Which of 14 films with (10-10) faces has an ionisation energy of 5.345 eV, within 0.060 eV? The ionisation energy is calculated with PBEsol in GPAW, one candidate at a time. Before the search, the band gap of each candidate is known from previous calculations, as listed below.

```
candidate	crystal structure	film	band gap (eV)
ZnS(10-10)	wurtzite	6.6 Å	2.359
LuF3(10-10)	P-3m1	13.4 Å	6.596
InAs(10-10)	wurtzite	11.1 Å	0.581
Al2Ga3InSb6(10-10)	P31m	13.1 Å	0.740
Mg3Zn2CdTe6(10-10)	P31m	20.1 Å	1.710
Al3In3SbAs3P2(10-10)	P31m	6.2 Å	0.832
BeS(10-10)	wurtzite	11.8 Å	3.278
InSb(10-10)	wurtzite	4.0 Å	1.134
Pb6SeS5(10-10)	P-3m1	10.9 Å	0.710
ZnBe3Cd2Te3Se3(10-10)	P31m	18.3 Å	1.526
ZnSe(10-10)	–	14 Å, Se at the surface	1.605
SiGe(10-10)	wurtzite	10.2 Å, H-capped	0.740
SiC(10-10)	wurtzite	13.3 Å, H-capped	2.453
MgSn2Br6(10-10)	P-31m	18.5 Å	1.848
```

Among films with (10-10) faces, a larger band gap mostly goes with a higher ionisation energy, as earlier results show. The search uses this to pick candidates. For the first candidate, Mg3Zn2CdTe6(10-10), the result is 5.508 eV. The result is too high. With a smaller band gap of 1.526 eV, ZnBe3Cd2Te3Se3(10-10) is next and gives 5.341 eV. The match is within the tolerance, so the search over crystals is complete.